**On the strain along [11-20] under uniaxial stress required for a prescribed band gap of ZnCd3Se4 (P3m1)**

Calculations with PBEsol in SIESTA are used to find the strain along [11-20] under uniaxial stress at which the band gap of ZnCd3Se4 (P3m1) is 0.68 eV, within 0.01 eV. Within the present scheme, calculations are possible exclusively at 0, +1.5, +3 and +4.5 %.

At +1.5 %, the first calculation yields 0.72 eV.

As the result is too high and its dependence on the setting is not yet known, a second run follows at +4.5 %, which yields 0.66 eV.

A linear estimate from the last two runs gives about +3.5 %. Since +3 % is the nearest available setting, it is used next, yielding 0.69 eV.

Since this is within the tolerance, the search terminates here, having required three runs.